To find the biaxial strain in the (11-20) plane for which the minimum direct gap of La2SO2 (P-3m1) is 2.89 eV (within 0.02 eV), I ran a series of PBEsol calculations in FLEUR. Only -1.2, 0, +1.2 and +2.4 % can be used as settings.

The first run, at 0 %, gives 3.15 eV. The value is too high. Since one run alone does not indicate the direction, I tried +2.4 % next and obtained 2.88 eV. This falls within the tolerance, which ends the search after two runs. Interpolated between the calculated points, the setting for exactly 2.89 eV is roughly +2.31 %.